## Choosing the biaxial strain in the (001) plane at which SrTi2PbO6 (P4/mmm) attains a required density

We want the biaxial strain in the (001) plane at which SrTi2PbO6 (P4/mmm) has a density of 7.019 g/cm³, within 0.010 g/cm³. To find it, runs are made with PBEsol in GPAW 26.7.0. Runs are possible at -3, -2, -1 and 0 % and at no other settings.

A first calculation at -2 % yields 6.928 g/cm³.

The value so far is too low. Since stretching a crystal usually lowers its density, the next setting to try is -3 %, which gives 7.016 g/cm³. That is close enough to the target to count, and the search ends here.